We want to find which of 14 crystals that contain nickel has a transverse speed of sound of 1.15 km/s, within 0.07 km/s. We calculate the transverse speed of sound for one candidate at a time with PET-OMat-S in UPET 0.3.1.

From earlier calculations, I already know the mean nearest-neighbour distance of every candidate:

```
candidate              mean nearest-neighbour distance (Å)
Cs2NiBrCl5 (I4mm)                                   2.5952
HfNiSi (half-Heusler)                               2.4980
Ni3PdSi4 (P2_1/m)                                   2.3115
Al2NiRh (P4/mmm)                                    2.5355
In2NiAgAu (P3m1)                                    2.7057
MnNi2Pt (Pmmm)                                      2.5784
MnFeNi9Pd (P4mm)                                    2.4975
Ga3Fe3Co4Ni2 (P-3m1)                                2.4614
Hf2Ni3S2 (R-3m)                                     2.3498
Fe3NiP2 (Pmn2_1)                                    2.2011
Fe2Ni4Pt3 (C2/m)                                    2.5787
LaNi3Sn2 (P6/mmm)                                   2.7052
In3NiAg (P3m1)                                      2.7360
Co6NiPd (Pm)                                        2.4784
```

The choice follows a trend from earlier results. In crystals that contain nickel, the transverse speed of sound is mostly lower when the mean nearest-neighbour distance is larger. Our first calculation treats Hf2Ni3S2 and gives a transverse speed of sound of 2.31 km/s. Because the result is too high, we move to a larger mean nearest-neighbour distance and choose Cs2NiBrCl5 (2.5952 Å). Its result is 1.12 km/s. The search stops here, after two runs, because this crystal meets the target closely enough.